Which of 11 crystals that contain vanadium has a volume per atom of 11.37 Å³, within 0.10 Å³? The volume per atom is calculated for one candidate at a time, with r2SCAN in VASP 6.6.1.

The following table lists the candidates with their mean atomic mass, known beforehand.

```
candidate    structure  mean atomic mass (u)
LuVO4           I4_1/a                    48
Zr2VN3          I4/mmm                    46
TiV3O8            C222                    27
TiVCN           P4/mmm                    31
ZrNbV2N4        P4/mmm                    43
TaVGe4          Pmc2_1                    87
VMoC              P2/m                    53
TiVW2N2           Imm2                    82
VCrO3              R3c                    30
Hf2TaVO8          Cmm2                    60
V2Mo2Si5Ge3       Amm2                    54
```

Earlier results for crystals that contain vanadium show a trend. Those with a higher mean atomic mass mostly have a larger volume per atom. We use this to guide the choice. The search begins with TaVGe4. Its volume per atom is 16.03 Å³. The value exceeds the target. ZrNbV2N4, whose mean atomic mass is lower at 43 u, is calculated next. It gives 10.51 Å³. By a linear estimate, the target needs a mean atomic mass of about 50 u. Among the remaining crystals, LuVO4 is closest at 48 u. Its result is 11.38 Å³. This crystal is the one we looked for. The search ends here.